The question was at which strain along [0001] under uniaxial stress the volume per atom of AlGa2InAs4 (R3m) comes to 24.357 Å³, within 0.020 Å³. I answered it by calculations with PBE+D4 in CP2K. Only the settings -3, -2, -1 and 0 % can be run, and no values in between.

The calculation at -1 %, the first of the series, gave 24.221 Å³.

With the result too low, I relied on the fact that stretching a crystal usually gives it more volume. That points towards 0 %, which gave 24.359 Å³. With this result the target is met within the tolerance, after two runs.